Volume per atom of SrTiSnPbO6 (I-4) as a function of biaxial strain in the (100) plane

This search uses LDA in GPAW to find out at which biaxial strain in the (100) plane the volume per atom of SrTiSnPbO6 (I-4) comes to 12.342 Å³, within 0.020 Å³. For this, the options are -1.5, -0.75, 0, +0.75 and +1.5 %, with nothing outside that list.

The search opens with a run at 0 %. The result is 12.224 Å³.

The current value is too low. It is known that stretching a crystal usually gives it more volume, so +0.75 % is the sensible next setting. It gives 12.329 Å³.

This is close enough to 12.342 Å³, and the search ends.